Search for the strain along [010] under uniaxial stress that brings the uniaxial stress of TiO2 (C2/m) to 2.4 GPa, within 0.4 GPa, using PBE calculations in VASP. Only -2, -1, +1 and +2 % can be run, and nothing else is available.

At −2 % the result is −4.5 GPa. As the value is too low and more stretching needs more tensile stress, the search moves to +1 %. This gives 2.2 GPa. This is close enough to 2.4 GPa, so the search ends here, after two runs.